Here, PBEsol calculations in VASP locate the biaxial strain in the (010) plane that gives GeSn3O8 (Pmmm) a strain normal to the plane of 0.33 % to within 0.04 %. Runs are possible at -1, -0.5, +0.5 and +1 % only.

A first run at −1 % returns 0.43 %. The value so far is too high. Since a crystal that is stretched in a plane usually gets thinner across it, the search moves to +0.5 %, which gives −0.20 %.

Since the results at −1 % and +0.5 % bracket the target, the search continues at −0.5 %, between the two. This gives 0.21 %. No available setting meets the target of 0.33 %. It lies between the results for the neighbouring settings −1 % and −0.5 %, neither of which comes close enough. The nearer one, −1 %, gives 0.43 %, and linear interpolation places the target near −0.77 %.

The table below lists every run described above, in the order of execution.

| strain (%) | normal strain (%) |
|---|---|
| −1 | 0.43 |
| 0.5 | −0.20 |
| −0.5 | 0.21 |